The aim of this search is to find which of 10 crystals of three elements has an elastic constant C11 of 308.9 GPa, within 20.0 GPa. The elastic constant C11 is calculated for one candidate at a time with PBEsol in VASP 6.6.1.

The mean nearest-neighbour distance of each candidate is known from earlier calculations and is listed below.

<table>
<tr><th>candidate</th><th>structure</th><th>mean nearest-neighbour distance (Å)</th></tr>
<tr><td>Al8Pt5Ru3</td><td>Pm-3m</td><td>2.605</td></tr>
<tr><td>Cd2AsI</td><td>R3m</td><td>2.662</td></tr>
<tr><td>TiCu4Ru</td><td>F-43m</td><td>2.489</td></tr>
<tr><td>Sn2SeS</td><td>R-3m</td><td>2.901</td></tr>
<tr><td>TiCrN</td><td>P3m1</td><td>1.975</td></tr>
<tr><td>Sr2PCl</td><td>R-3m</td><td>3.020</td></tr>
<tr><td>TiCo6Mo</td><td>P-6m2</td><td>2.435</td></tr>
<tr><td>Si4SnC5</td><td>R3m</td><td>1.902</td></tr>
<tr><td>ThSeO</td><td>P4/nmm</td><td>2.625</td></tr>
<tr><td>Y2AlN3</td><td>I4/mmm</td><td>2.123</td></tr>
</table>

Among crystals of three elements, earlier results indicate that a larger mean nearest-neighbour distance mostly goes with a lower elastic constant C11. The selection of candidates is guided accordingly.

The search started from TiCrN, for which the calculated elastic constant C11 is 471.1 GPa.

Because the result is too high, a candidate with a larger mean nearest-neighbour distance followed, namely TiCo6Mo with 2.435 Å. The calculated value is 460.7 GPa.

The result lies above the target. Accordingly, Sn2SeS was selected, whose mean nearest-neighbour distance of 2.901 Å is larger. Its calculation yielded 100.7 GPa.

From a linear estimate through the last two points, a mean nearest-neighbour distance of about 2.631 Å is expected to meet the target. ThSeO, with 2.625 Å, lies closest, and it gave 229.4 GPa.

Joining the last two results by a straight line gives a mean nearest-neighbour distance of about 2.455 Å for the target. Among those left, TiCu4Ru (2.489 Å) is nearest, and its result was 308.8 GPa.

This crystal meets the requirement, and the search is accordingly closed.